The question: at which pressure does the density of ZnCu2GeTe4 (I-4) reach 6.355 g/cm³, within 0.030 g/cm³? We answer it with PBEsol calculations in GPAW. The available settings are 0, 1.5, 3, 4.5 and 6 GPa. No other values can be run.

We start at 0 GPa. The result is 6.067 g/cm³.

The value so far is too low. Since pressure raises the density, the next setting is 1.5 GPa. It gives 6.221 g/cm³.

Draw a straight line through the last two points. It hits the target near 2.8 GPa. The next run is at 3 GPa and gives 6.362 g/cm³.

This is within the tolerance. The search ends after three runs.